The candidates are 10 films with (001) faces that contain fluorine. The goal is an ionisation energy of 8.207 eV, within 0.090 eV. Each candidate is calculated separately with PBEsol in GPAW 26.7.0. The table below gives the known mean nearest-neighbour distance of each candidate. The values are taken from earlier calculations.

```
candidate      crystal structure                              film  mean nearest-neighbour distance (Å)
SiGe2F(001)                    –  10 Å, H-capped, F at the surface                                2.047
AgF(001)               rock salt                             4.9 Å                                2.450
CaZnF4(001)               I4_1/a                             5.5 Å                                1.967
NaMoF6(001)                Fm-3m                             4.2 Å                                1.927
PbF2(001)             P2_12_12_1                             8.0 Å                                2.238
Ba2Cl3F(001)                   –             9 Å, F at the surface                                2.863
NaAsBrF5(001)                  –            8 Å, Br at the surface                                1.909
NaAsClF5(001)                  –            8 Å, Cl at the surface                                1.887
MgF2(001)                 rutile                             7.6 Å                                1.924
SnF2(001)               P4_12_12                             6.2 Å                                2.129
```

Earlier results for films with (001) faces that contain fluorine show that those with a larger mean nearest-neighbour distance mostly have a lower ionisation energy. This guides the choice of candidates. The search begins with Ba2Cl3F(001), which gives an ionisation energy of 6.144 eV. The value falls short of the target. A crystal with a smaller mean nearest-neighbour distance is chosen next: PbF2(001), at 2.238 Å. It gives 6.474 eV. Since the value is too low, the next crystal needs a smaller mean nearest-neighbour distance. NaAsClF5(001) has a mean nearest-neighbour distance of 1.887 Å. Its calculated value is 8.142 eV. This crystal is the one that was looked for. The search ends here.